### Target density of ZrSO (P-4m2): scan over pressure

Calculations with PBEsol in GPAW were run for ZrSO (P-4m2) to find the pressure giving a density of 4.6 g/cm³, within 0.1 g/cm³. Only the settings 0, 5, 10 and 15 GPa were accessible to the calculations.

The search began with a run at 0 GPa and a result of 4.1 g/cm³. So far the value had been too low. It is established that pressure raises the density, so 10 GPa was chosen for the next run, and it gave 5.0 g/cm³. Drawing a straight line through the last two results gave about 5.6 GPa for the target. The run at 5 GPa, the nearest possible setting, gave 4.6 g/cm³. That result was close enough to 4.6 g/cm³, so the search stopped after three runs.